The question here is at which biaxial strain in the (001) plane the mean nearest-neighbour distance of TiO2 (I4_1/amd) reaches 1.9244 Å, within 0.0030 Å. I answered it with PBEsol calculations in GPAW. I should say that runs are possible at -1, 0, +1 and +2 % and at nothing in between.

The first setting tried was 0 %, and it gave 1.9324 Å. The value so far is too high. Since stretching a crystal usually moves its atoms apart, the next setting belongs on the side that corrects this, so I tried -1 %, which gives 1.9197 Å. The closest result comes from -1 %, at 1.9197 Å, and it still lies outside the tolerance. The target of 1.9244 Å sits between the results for -1 % and 0 %, two neighbouring settings, and a straight line between those results would reach it at about -0.6 %.